Which of 9 crystals that contain zirconium had a minimum direct gap of 0.79 eV, within 0.10 eV? The minimum direct gap was calculated for one candidate at a time with PBE in GPAW 26.7.0.

Previous calculations supplied the starting point, namely the formation energy of each candidate, listed here.

```
candidate	formation energy (eV/atom)
BaZrS3 (Pnma)	-1.860
ZrTiSn2O6 (R3m)	-2.349
ZrHf2TiO8 (P2)	-3.336
ZrHfGe2O8 (I-4m2)	-2.523
Zr3HfS8 (P-42m)	-1.359
ZrHf2SnO8 (Pmm2)	-2.929
ZrHfSi8C10 (Cm)	-0.118
ZrTeO4 (Cmmm)	-2.088
ScZr2TaO8 (I-4)	-3.251
```

For crystals that contain zirconium, earlier results suggested that a higher formation energy usually meant a smaller minimum direct gap, so the search followed that lead.

The calculation for ScZr2TaO8, the first candidate, gave 3.81 eV. Too high, and the search moved to a higher formation energy, choosing ZrHfSi8C10 (−0.118 eV/atom), which gave 0.76 eV. That was close enough to 0.79 eV, so this crystal was the one the search had been looking for. It took two runs.